Which of 13 crystals of space group C2/m that contain sulfur has a formation energy of -0.332 eV/atom, within 0.050 eV/atom? We calculate the formation energy with PBEsol in GPAW, one candidate at a time. We already have the mean atomic mass for each crystal, as follows.

\begin{tabular}{lr}
\hline
candidate & mean atomic mass (u) \\
\hline
Nb5Te2S2 & 87 \\
Fe3S4 & 42 \\
NaLiS2 & 24 \\
Li2YBiS4 & 55 \\
CdCuS2 & 60 \\
AlInS3 & 48 \\
Ge4TeSe2S & 76 \\
MgTi2Se2S2 & 49 \\
ZrTiS4 & 45 \\
Sn2TeS & 99 \\
InAg7S4 & 83 \\
Sb4Te3Se2S & 106 \\
Ge6Te3Se2S & 84 \\
\hline
\end{tabular}

Earlier results for crystals of space group C2/m that contain sulfur show that those with a higher mean atomic mass mostly have a higher formation energy, and we use this to guide the choice. Li2YBiS4 is the first candidate. Its result is -1.355 eV/atom. The result lies below the target, so we pick Sb4Te3Se2S, whose mean atomic mass of 106 u is higher. Its result is -0.178 eV/atom. We next take Sn2TeS, whose mean atomic mass of 99 u is closest to the linear estimate of 99 u from the last two results. It gives -0.339 eV/atom. With this result inside the tolerance, the search stops here, after three runs.